# Minimum direct gap of Ga3AsP2 (P3m1) as a function of shear strain between [11-20] and [0001]

We want the shear strain between [11-20] and [0001] at which Ga3AsP2 (P3m1) has a minimum direct gap of 1.21 eV, to within 0.01 eV. The runs below use PBE+D3(BJ) in GPAW. Structural relaxation was done separately, with PBEsol, ahead of the calculations reported here. Keep in mind that the calculations are available at 0, +1.5, +3 and +4.5 % and at no other settings.

We start at 0 %. This gives 1.31 eV.
Starting from an extreme setting, the first result was too high. Settings on that side are exhausted by definition, so we move inward to +1.5 %. The result there is 1.30 eV.
The last step went the right way but not far enough. Going further, to +3 %, gives 1.26 eV.
A linear estimate from the last two runs puts the target near +4.9 %. We run at +4.5 %, the closest available setting, and get 1.21 eV.
This falls inside the tolerance, so no further runs are needed. In total the search took four runs.